At which strain along [100] under uniaxial stress does the uniaxial stress of PdPt3Si3Ge (Pm) reach -1.24 GPa within 0.20 GPa? Determined by calculations with SevenNet-l3i5 in SevenNet 0.13.0. Of all settings, only -2, -1, +1 and +2 % can be used for runs.

First run at +2 % gives 1.91 GPa.

As more stretching needs more tensile stress, a value that is too high points to -1 %. That run gives -1.11 GPa.

That matches -1.24 GPa within tolerance, and the search stops here, after two runs.